**Screening films with (11-20) faces for a chosen ionisation energy**

I searched 9 films with (11-20) faces for one with an ionisation energy of 6.42 eV, allowing 0.07 eV either way. The ionisation energy of each candidate came from a separate PBE calculation in Quantum ESPRESSO 7.5. We already have the band gap of each candidate from previous calculations. They are:

| candidate | crystal structure | film | band gap (eV) |
|---|---|---|---|
| LiNbS3(11-20) | R3c | 12.6 Å | 0.935 |
| MgZnCdO3(11-20) | P3m1 | 6.3 Å | 0.975 |
| ZnSnAsP(11-20) | R3m | 8.3 Å | 0.376 |
| Mg2Sn2As3P(11-20) | – | 9 Å, P at the surface | 0.625 |
| SrZn2N2(11-20) | P-3m1 | 3.6 Å | 0.487 |
| LuF3(11-20) | P-3m1 | 3.9 Å | 7.585 |
| CaCd2As2(11-20) | P-3m1 | 4.5 Å | 1.049 |
| GaInN2(11-20) | R3m | 8.5 Å | 0.592 |
| MgZnSeS(11-20) | P3m1 | 4.0 Å | 3.095 |

Among films with (11-20) faces, a larger band gap has mostly gone with a higher ionisation energy in earlier results. I used that to guide the choice.

Starting with ZnSnAsP(11-20), the calculated ionisation energy is 4.90 eV.

Since the value falls short, the next candidate is CaCd2As2(11-20), whose band gap of 1.049 eV is larger. The result is 4.70 eV.

Against expectation, the result for CaCd2As2(11-20) is further from the target. The band gap is evidently not the whole story, so the search continues. Since the value falls short, the next candidate is MgZnSeS(11-20), whose band gap of 3.095 eV is larger. The result is 6.39 eV.

That is close enough to 6.42 eV, so the search stops with this crystal.